At which pressure does the change in volume per atom of Nb (bcc) come to −1.011 %, within 0.100 %? We determine this with PBEsol in Quantum ESPRESSO 7.5. The available settings are 2, 4, 6 and 8 GPa, and no others.

The search begins at 4 GPa, where the result is −2.050 %. To find the direction from a value that is too low, we add a run at 2 GPa, which yields −1.048 %. This lies within the tolerance of the target, so the search ends.